Among 15 crystals that contain arsenic, I search for a density of 6.49 g/cm³ within 0.10 g/cm³, using PBE in the unnamed plane-wave code for one candidate after another. For all candidates, the mean atomic mass is known in advance:

```
candidate                  mean atomic mass (u)
ScAs2 (I-4m2)                                65
Ga4SbAs3 (P-4m2)                             78
BAs (Cmme)                                   43
InAs (Pmma)                                  95
B3As4 (I-43d)                                47
AsO (Pbcm)                                   45
AlInAsP3 (P4/mmm)                            52
BAs (I-43m)                                  43
KAlAs3 (cubic perovskite)                    58
Ga4BAs3 (R3m)                                64
Ge2As3 (P4/mmm)                              74
Ga2InAs3 (P3m1)                              80
Ga3As2N (P-3m1)                              62
KAs3 (I4/mmm)                                66
Ca3As (P6_3/mmc)                             49
```

In earlier results for crystals that contain arsenic, the density mostly rises with the mean atomic mass, so a higher mean atomic mass points to a higher density. I picked candidates on that basis. For Ga3As2N, the first candidate, I get 6.38 g/cm³. That is too low, so I take a crystal with a higher mean atomic mass next: Ga4BAs3, with 64 u. It gives 5.09 g/cm³. Contrary to the rule of thumb, Ga4BAs3 took the value further from the target. The mean atomic mass clearly does not decide everything, and I go on. To bring the value up, I pick Ga2InAs3, with a higher mean atomic mass (80 u), and get 5.17 g/cm³. Too low, so next comes InAs with a higher mean atomic mass of 95 u, giving 6.52 g/cm³. This crystal meets the target of 6.49 g/cm³, which ends the search.